For SiO2 (I-42d), the question is which pressure brings the lattice parameter a to 4.753 Å, within 0.030 Å. Runs with r2SCAN in GPAW settle it. We are restricted to the settings 0, 2, 4 and 8 GPa, since these are the only ones for which calculations can be run.

The search starts at 0 GPa, where the calculation gives 4.933 Å. It helps here to recall that pressure usually shortens the lattice parameters. The value obtained so far is too high, so the next run uses 4 GPa, on the side this indicates, and yields 4.623 Å.

By a linear estimate from the two latest runs the target lies at about 2.3 GPa, so the next run is made at 2 GPa, the nearest setting available. It gives 4.766 Å. This lies within the tolerance of the target, so the search ends after three runs.